## Setting the volume per atom of BaSi2 (P4_332) by biaxial strain in the (001) plane

For BaSi2 (P4_332), the biaxial strain in the (001) plane is varied until the volume per atom lies within 0.04 Å³ of 24.51 Å³. The volume per atom at each setting is calculated with PBEsol in Quantum ESPRESSO. Runs are available only at -1.5, -0.75, 0, +0.75 and +1.5 %.

Run 1 at +1.5 %: 25.13 Å³. The last result is too high. Given that stretching a crystal usually gives it more volume, the search continues with 0 %. The result there is 24.73 Å³. The last two results, joined by a straight line, point to about -0.82 %. We run the nearest available setting, -0.75 %, and obtain 24.53 Å³. The value falls inside the tolerance, and the search ends here.